Calculations with r2SCAN+rVV10 in VASP 6.6.1 were made for one candidate after another, to find among 14 crystals that contain aluminium one with a transverse speed of sound of 1.65 km/s within 0.10 km/s. The candidates and their known values of mean atomic mass were as follows.

| candidate | mean atomic mass (u) |
|---|---|
| YSc2AlN4 (P2/m) | 32.7 |
| TaAlRu2 (Heusler) | 102.5 |
| Al2Ru (I4/mmm) | 51.7 |
| AlRu2Mo (Heusler) | 81.3 |
| AlGaTl2Se4 (I-42m) | 102.7 |
| Al3Ir (Pmm2) | 68.3 |
| AlRu (CsCl type) | 64.0 |
| Al3AsP2 (P3m1) | 36.3 |
| AlTlSe2 (I4/mcm) | 97.3 |
| YAlGa2N4 (P2/m) | 38.9 |
| AlCo (CsCl type) | 43.0 |
| Al2Ru (antifluorite) | 51.7 |
| Al3Ir (Cu3Au type) | 68.3 |
| Sc2AlInN4 (Cmmm) | 36.0 |

Among crystals that contain aluminium, a higher mean atomic mass had mostly gone with a lower transverse speed of sound in earlier results, and the candidates were chosen accordingly.

The first candidate, Al3Ir (Pmm2), gave a transverse speed of sound of 2.78 km/s. This was too high, so a crystal with a higher mean atomic mass came next: TaAlRu2, with 102.5 u. It gave 3.60 km/s. The result for TaAlRu2 moved away from the target, against the rule of thumb, so the mean atomic mass was not all that counted. The search went on. Since the value was above the target, the search moved to a higher mean atomic mass with AlGaTl2Se4, at 102.7 u, which gave 1.62 km/s. This crystal was the one sought, and no further candidates were examined.